# Finding the biaxial strain in the (001) plane that sets the band gap of AlGa2As2P (Imm2)

For AlGa2As2P (Imm2), we search for the biaxial strain in the (001) plane that gives a band gap of 1.734 eV within 0.008 eV. The runs use HSE06@PBE in GPAW 26.7.0. The structures come from an earlier relaxation with PBE. Calculations are available only at -1, -0.5, 0, +0.5 and +1 %.

The first run, at 0 %, gives 1.835 eV.

This is too high. One run does not show which way to go. A second run at +1 % gives 1.738 eV. This is within the tolerance of the target, so the search stops.